**Locating the pressure that yields a desired density for Ni3Si (Cu3Au type)**

Using SIESTA with PBEsol, we search for the pressure that brings the density of Ni3Si (Cu3Au type) to 8.214 g/cm³ within 0.010 g/cm³. Calculations are available only at 0, 1.5, 3 and 6 GPa.

Starting from 0 GPa, the calculation gives 8.117 g/cm³. 3 GPa is chosen next because the value is too low and pressure raises the density. This run gives 8.220 g/cm³. This value falls inside the tolerance, which concludes the search.